At which biaxial strain in the (100) plane does the mean nearest-neighbour distance of Co3NiSi8 (C2/m) come to 2.300 Å, within 0.001 Å? We answer this with PET-OMat-S calculations in UPET 0.3.1. Calculations are available only at -1.5, 0, +1.5 and +3 %.

The calculation at 0 %, the starting point, gives 2.312 Å. The value so far is too high. Since stretching a crystal usually moves its atoms apart, the next run used -1.5 %, which gave 2.300 Å. The target of 2.300 Å is thus met within the tolerance, and the search stops here.